The task: find the biaxial strain in the (010) plane that gives ZrHfO4 (Pc) a minimum direct gap of 4.151 eV, within 0.010 eV. We use PBE in GPAW. Only the settings 0, +0.75, +1.5 and +2.25 % are available for a run, and the search stays within them.

A first run at 0 % returns 4.226 eV. The search starts at the end of the available range, but the value there is too high. As a result, every remaining candidate lies on one side, and +1.5 % comes next. It yields 4.056 eV.

A linear estimate from the last two runs puts the target near +0.66 %. We run the nearest available setting, +0.75 %, and obtain 4.151 eV. This lies within the tolerance, so the search stops after three runs.